Our goal is a volume per atom of 12.79 Å³ for Si5C3 (Pm), within 0.01 Å³, and the setting we can change is the strain along [100] under uniaxial stress. We find it by running r2SCAN calculations in VASP. Only the following settings are open to us for calculations: -1, 0, +1 and +2 %. Any answer must come from one of these.

The first run, at 0 %, gives 12.70 Å³. The value so far is too low. We know that stretching a crystal usually gives it more volume, so the next setting should lie on the side this points to. We try +2 %, which gives 12.87 Å³. If we draw a straight line through the last two results, it meets the target at roughly +1.1 %. We take the closest available setting, +1 %, and get 12.79 Å³. This is within the tolerance, so we stop. In total the search needed three runs.